## Finding a crystal with a given band gap among crystals that contain tin

The task is to find which of 15 crystals that contain tin has a band gap of 1.61 eV, give or take 0.10 eV. Each candidate is calculated in turn with LDA, using the unnamed plane-wave code.

For each of the candidates, the mean nearest-neighbour distance is known from previous calculations:

\begin{tabular}{lrr}
\hline
candidate & structure & mean nearest-neighbour distance (Å) \\
\hline
BaSn3 & P6\_3/mmc & 3.1833 \\
TiSnS4 & I-4 & 2.2724 \\
TiTl4SnF12 & P-3m1 & 2.1060 \\
Mn3Ge2Sn & P6/mmm & 2.4625 \\
HfSi2GeSn2N8 & Pm & 1.8278 \\
Tl4GeSnF12 & P-3m1 & 2.0930 \\
Cu3Au3Sn2 & Amm2 & 2.6164 \\
BaSrTiSnO6 & F-43m & 2.1216 \\
Cu3Ag3Sn2 & Pmm2 & 2.6968 \\
Zn3SnO4 & C2/m & 2.0846 \\
SnO2 & P4\_2/nmc & 2.0186 \\
GeSn & NiAs type & 2.8487 \\
Ge3Sn & R3m & 2.4849 \\
Ge2Sn2Pb3C3 & R3m & 2.3533 \\
CaSn2PbO6 & P4/mmm & 2.1606 \\
\hline
\end{tabular}

For crystals that contain tin, earlier results suggest a useful rule: where the mean nearest-neighbour distance is larger, the band gap is mostly smaller. This helps decide which candidate to try.

The first candidate is TiSnS4, whose band gap comes out at 0.77 eV.

To bring the value up toward the target, we take Zn3SnO4, with a smaller mean nearest-neighbour distance of 2.0846 Å. Its result is 0.78 eV.

Too low, so we move to a smaller mean nearest-neighbour distance. The choice is HfSi2GeSn2N8, whose mean nearest-neighbour distance is 1.8278 Å, and its result is 1.63 eV.

With this, the target of 1.61 eV is met within the tolerance, and the search among the crystals is over.